The question here is at which pressure the mean nearest-neighbour distance of Al2BN3 (P6_3mc) reaches 1.703 Å, within 0.001 Å. Calculations with r2SCAN in VASP 6.6.1 are used to answer it. Calculations are available only at the following settings: 0, 4, 8 and 12 GPa.

The search opens with a run at 12 GPa, which gives 1.695 Å. The value so far is too low. Since pressure usually brings the atoms closer together, the next setting to try is 8 GPa, which gives 1.703 Å. That is close enough to the target of 1.703 Å, and the search stops.